Among 8 crystals of space group I-4m2, we looked for one with an effective hole mass of 1.02 mₑ, within 0.05 mₑ. The effective hole mass was calculated with GLLB-SC in GPAW, candidate by candidate. A prior relaxation with r2SCAN supplied the crystal structures. Earlier work had computed the band gap for all candidates. The values follow.

```
candidate   band gap (eV)
ZrBN2Cl               4.8
Zn3SeS2               3.0
HfTiSi2S8             1.9
Al2InAs2P             2.3
ZrHfO4                7.2
SiGe2                 0.9
ScTaO4                5.2
TaAlSiGeO8            6.4
```

Earlier results for crystals of space group I-4m2 showed a pattern. Those with a larger band gap mostly had a larger effective hole mass. This guided the choice.

A first calculation on ScTaO4 gave an effective hole mass of 2.17 mₑ.

Too high. The next candidate needed a smaller band gap. HfTiSi2S8 had 1.9 eV and gave 1.04 mₑ.

That was within the tolerance, so this crystal was the one sought. No more crystals were tried.